### Dependence of the minimum direct gap of BaTiO3 (P4mm) on strain along [110] under uniaxial stress

The target is a minimum direct gap of 3.31 eV ± 0.01 eV for BaTiO3 (P4mm). The strain along [110] under uniaxial stress is varied, and each setting is evaluated with HSE06 in PySCF. These calculations start from structures relaxed with a different method, PBEsol. No settings other than -2.4, -1.2, 0, +1.2 and +2.4 % are accessible in the calculations.

The first setting tested was 0 %, giving 3.54 eV.

A value above the target was obtained, and one run alone gives no direction, so +1.2 % was tried next, with the result 3.42 eV.

A linear estimate from the last two results places the target near +2.3 %. The closest available setting is +2.4 %, which gave 3.30 eV.

This lies within the tolerance, and the search was completed.

The following table collects every run described in this section, ordered as they were made.

```
strain (%)  minimum direct gap (eV)
0                              3.54
1.2                            3.42
2.4                            3.30
```